This search finds the biaxial strain in the (010) plane for which WMo (Cmmm) reaches an in-plane stress of -11.0 GPa, with a tolerance of 1.0 GPa. Runs use EAM in LAMMPS 22 Jul 2025. Only the following settings are available for runs: -2, -1, +1 and +2 %.

At +1 %, the result is 4.9 GPa. The value is too high. Since more stretching needs more tensile stress, the next run uses -1 %, which gives -5.4 GPa.

A straight line through the last two runs reaches the target near -2.1 %. The nearest available setting, -2 %, gives -11.2 GPa. The result lies within the tolerance, and no further runs are needed.